## Selecting by band gap from a set of sheets that contain germanium

Among 13 sheets that contain germanium, one with a band gap of 0.600 eV, within 0.060 eV, is to be found. Candidates are calculated one by one with PBE in GPAW. From earlier calculations we already know the mean nearest-neighbour distance of every candidate. These values are collected in the following table.

| candidate | mean nearest-neighbour distance (Å) |
|---|---|
| Zn3GeTeSe2S | 2.406 |
| GeSnBrN | 2.229 |
| ZnGeBr6 | 2.539 |
| GeSn2Te5Se | 2.828 |
| Ge6SnPbSe5S3 | 2.537 |
| SiGeSn2Se4S4 | 2.470 |
| GeBi2Te3Se | 3.004 |
| Ge2SnSeS5 | 2.470 |
| In2GeTe2S2 | 2.745 |
| InGe2SbS5 | 2.661 |
| ZnGeCl6 | 2.353 |
| ZnGeI6 | 2.803 |
| GaGe2SbS5 | 2.614 |

Among sheets that contain germanium, a larger mean nearest-neighbour distance mostly goes with a smaller band gap, according to earlier results. This helps us choose the next candidate.

For the first candidate, GeSnBrN, we obtain a band gap of 0.852 eV. The result is above the target. The next candidate should have a larger mean nearest-neighbour distance, so we take ZnGeCl6 (2.353 Å) and obtain 2.526 eV. This goes against our rule of thumb: ZnGeCl6 lies further from the target. Clearly the mean nearest-neighbour distance does not decide everything, and the search goes on. We are above the target, so we move to GeBi2Te3Se, with a larger mean nearest-neighbour distance of 3.004 Å. Its result is 0.634 eV. This crystal meets the requirement, and we stop here after three runs.